Finding the right biaxial strain in the (110) plane for a chosen density in SnO2 (rutile)

At which biaxial strain in the (110) plane does the density of SnO2 (rutile) reach 6.79 g/cm³, within 0.01 g/cm³? Calculations with r2SCAN in VASP 6.6.1 can answer this. Runs were possible at a fixed set of settings only. These were -0.75, 0, +0.75 and +1.5 %.

At 0 %, the calculation gives 6.87 g/cm³. The current value is too high. Here the physics helps, since stretching a crystal usually lowers its density. The next setting is therefore +1.5 %. It gives 6.70 g/cm³. A straight line through the last two runs hits the target at about +0.71 %. The nearest available setting is +0.75 %. It gives 6.79 g/cm³. This is close enough to the target of 6.79 g/cm³. The search stops after three runs.